Finding the biaxial strain in the (001) plane that gives Mn2Fe3 (Fmmm) a wanted volume per atom

For Mn2Fe3 (Fmmm), the volume per atom is to be brought to 10.17 Å³, within 0.03 Å³, by choosing the biaxial strain in the (001) plane. Calculations with PBEsol in VASP 6.6.1 at different settings settle the question. Calculations are available only at -3.6, -2.4, -1.2 and 0 %, so the answer has to be chosen from among these settings.

At 0 %, the first run gives a value of 10.68 Å³. The result up to now is too high. It is known that stretching a crystal usually gives it more volume, so the setting should be changed in that sense, and we therefore try −1.2 %, obtaining 10.52 Å³.

On a straight line through the last two points, the target lies at about −3.8 %. The closest setting we can use is −3.6 %, and there the result is 10.18 Å³. That is the answer: −3.6 %, with a value of 10.18 Å³, meets the target of 10.17 Å³, found after three runs.